Which of 9 crystals of space group P2/m has a Young's modulus of 250.32 GPa, within 7.00 GPa, is examined here with MACE-MPA-0 in MACE, the Young's modulus being calculated for one candidate at a time. Earlier calculations provide the volume per atom for each candidate, as summarized below.

\begin{tabular}{lr}
\hline
candidate & volume per atom (Å³) \\
\hline
Zn4Te2SeS & 20.8 \\
ZrHf3O8 & 12.9 \\
InAg7O4 & 19.0 \\
AlInCu2O4 & 12.3 \\
AgMo5 & 16.0 \\
YScIn2N4 & 13.1 \\
Zr2HfN3 & 12.0 \\
Co3NiTe4 & 18.0 \\
In2NiCu & 18.3 \\
\hline
\end{tabular}

The choice of candidates was guided by earlier results for crystals of space group P2/m, according to which those with a larger volume per atom mostly show a lower Young's modulus.

A value of 198.19 GPa is found for the first candidate, AgMo5.

To raise the result, a crystal with a smaller volume per atom is selected: YScIn2N4 (13.1 Å³). Its calculation yields 202.02 GPa.

The result lies below the target. Accordingly, Zr2HfN3, whose volume per atom of 12.0 Å³ is smaller, is calculated next and gives 328.71 GPa.

A linear estimate from the two most recent results suggests a volume per atom of roughly 12.7 Å³. The closest candidate left is ZrHf3O8, at 12.9 Å³, which yields 253.97 GPa.

The target of 250.32 GPa is reached within the tolerance, and the search was completed after four runs with this crystal.